The aim is to find the biaxial strain in the (11-20) plane at which the volume per atom of LaB2 (P6/mmm) reaches 13.48 Å³, within 0.03 Å³. This is determined by calculations with PBEsol in VASP 6.6.1. The admissible settings for a run are limited to -1.5, 0, +1.5 and +3 %.

At 0 %, the first run yields 13.31 Å³. At this stage the result was too low. It is known that stretching a crystal usually gives it more volume. Accordingly, the search moved to +3 %, where the calculated value was 13.70 Å³. A linear estimate from the last two runs places the target near +1.3 %. The closest available setting is +1.5 %, which gives 13.48 Å³. This satisfies the tolerance. In total the search comprised three runs.